Our question: which of 8 films that contain selenium has an electron affinity of 4.356 eV, within 0.020 eV? We calculate the electron affinity for one candidate at a time, with PBEsol in Quantum ESPRESSO 7.5. Earlier calculations give the band gap of each candidate. They are listed below.

```
candidate          crystal structure    film  band gap (eV)
CdPbSe2(11-20)                  R-3m   6.2 Å           0.24
MgZn2Te2Se(010)                 Imm2   8.6 Å           1.50
CdHg4Te4Se(11-20)                R3m   4.6 Å           1.33
Zn2SeS(10-10)                 P6_3mc  13.4 Å           1.53
Mg2ZnHgSe4(010)                   Cm   6.3 Å           1.96
Ge2SnTe2Se(010)                   Cm   6.3 Å           0.26
NaBiSe2(11-20)                   R3m   9.8 Å           1.33
ZnBe3Se2S2(11-20)                R3m   3.6 Å           3.62
```

For films that contain selenium, past results show a trend. When the band gap is larger, the electron affinity is mostly smaller. We let this guide the search. We begin with Zn2SeS(10-10). Its calculated electron affinity is 3.988 eV. To bring the value up, the next candidate has a smaller band gap: Ge2SnTe2Se(010) (0.26 eV). The result is 4.343 eV. We have found the crystal we were looking for. The search is over.